We search for the biaxial strain in the (001) plane that brings the Fermi velocity of Cu2AgSn (Heusler) to 12.47 ×10⁵ m/s within 0.02 ×10⁵ m/s, using WC in SIESTA. The setup permits calculations at 0, +0.75, +1.5 and +2.25 % and at no other settings.

We start at +1.5 % and obtain 12.29 ×10⁵ m/s. Too low. Since one point does not fix the direction, a second run at 0 % follows and yields 12.55 ×10⁵ m/s. The linear estimate from the last two runs puts the target near +0.46 %. We run the closest setting, +0.75 %, and get 12.46 ×10⁵ m/s. That result meets the tolerance, and the search ends after three runs.